For InSbSe3 (R3m), the pressure is varied until the lattice parameter a comes to 4.01 Å within 0.01 Å. Method: PET-OMAD-S, program: UPET. Calculations can be carried out at 0, 2, 4 and 8 GPa and at no other settings.

A first run at 8 GPa gives 3.87 Å. Because pressure usually shortens the lattice parameters, and the value obtained so far is too low, the search was moved to 2 GPa. This run gave 3.97 Å. The linear estimate is about −0.4 GPa. Nearest setting: 0 GPa. Result: 4.01 Å. The result lies within the tolerance of the target, so the search was ended after three runs.